The question here is which of 13 crystals of three elements has a formation energy of -0.8591 eV/atom, within 0.0900 eV/atom. The formation energy is calculated for one candidate at a time with r2SCAN in the unnamed code. For all candidates, the known mean atomic mass is given in the following table.

```
candidate  structure  mean atomic mass (u)
FeSbI         Pmn2_1                 101.5
NaCd4As3        R-3m                  87.2
Zr2Hf2C       P4/mmm                 110.3
Fe3Mo3Sn2      P-6m2                  86.6
ScAlO3           R32                  24.0
Si3As3N       P6_3/m                  46.1
ZnSnO3          Pnma                  46.4
ScTiN2        P4/mmm                  30.2
MgTl2As2        R-3m                 116.6
Ta2WMo       Heusler                 160.4
HfTaC2        P4/mmm                  95.9
Hf2Nb4C3        C2/m                  85.0
In2Ag9Sn        P2/m                 109.9
```

Among crystals of three elements, a higher mean atomic mass has mostly gone with a higher formation energy in earlier results, and the choice of candidates follows this.

Starting with ScTiN2, the calculation gives -2.0410 eV/atom. The result is too low, so the next candidate should have a higher mean atomic mass: Hf2Nb4C3, at 85.0 u, which gives -0.6559 eV/atom. Next comes ZnSnO3, chosen for its lower mean atomic mass of 46.4 u because the last result was too high, and it yields -1.7024 eV/atom. After three runs, the search ends without a match. Going by the results so far and the rule that guided the search, the wanted crystal should have a mean atomic mass between 46.4 u and 85.0 u, yet none of the untried candidates falls in that range. The closest result was that of Hf2Nb4C3, with -0.6559 eV/atom.